Candidates among crystals with the rock-salt structure for a set band gap

The target is a band gap of 5.500 eV with a tolerance of 0.200 eV, among 10 crystals with the rock-salt structure. Calculations use rSCAN in VASP 6.6.1, one candidate at a time. The crystal structures had been relaxed with PBEsol before these calculations.

The candidates and their known mean atomic masses:

```
candidate  mean atomic mass (u)
SrTe                        108
NbP                          62
LiF                          13
ZnO                          41
ZrC                          52
LaP                          85
CaO                          28
NbC                          52
MgO                          20
NbAs                         84
```

Earlier calculations on crystals with the rock-salt structure show mean atomic masses and band gaps mostly moving in opposite directions: a higher mean atomic mass tends to come with a smaller band gap. The search relies on this.

For ZnO, the first candidate, the calculated band gap is 1.539 eV. The result lies below the target. A crystal with a lower mean atomic mass comes next, MgO (20 u), and gives 5.587 eV. This crystal is the match, and the search concludes.